## Biaxial strain in the (0001) plane and the mean nearest-neighbour distance of MgZn5O6 (P3m1)

The goal is the biaxial strain in the (0001) plane at which MgZn5O6 (P3m1) has a mean nearest-neighbour distance of 1.988 Å, to within 0.002 Å. Runs use PET-OMat-S+D3(BJ) in UPET 0.3.1. Runs are restricted to -1, 0, +1 and +2 %, and no other settings can be requested.

A first run at 0 % yields 1.985 Å. The current result is too low, and stretching a crystal usually moves its atoms apart. The search therefore moves to +2 % and obtains 2.001 Å. The runs at 0 % and +2 % lie on either side of the target. A run at +1 % in between gives 1.993 Å. The search ends without a match. The target of 1.988 Å falls between the results of the neighbouring settings 0 % and +1 %, and both miss it by more than the tolerance. 0 % comes closest, at 1.985 Å. Linear interpolation puts the target near +0.4 %.

All runs from this page are collected below in the order they were carried out.

```
strain (%)  mean nearest-neighbour distance (Å)
0                                         1.985
2                                         2.001
1                                         1.993
```